This search looks for the pressure at which the volume per atom of HfTiS4 (P2/m) equals 18.2 Å³, with a tolerance of 0.1 Å³. The calculations are done with SevenNet-0+D3(BJ) in SevenNet 0.13.0. The accessible settings are limited to 0, 1, 2 and 4 GPa.

At 0 GPa, the starting point, the result is 19.7 Å³. It is established that pressure lowers the volume per atom. With the value so far too high, the search continues at 2 GPa. The result is 18.8 Å³. A straight line through the last two runs reaches the target at about 3.3 GPa. The nearest available setting is 4 GPa, which gives 18.2 Å³. The search ends here, after three runs. The result is within the tolerance.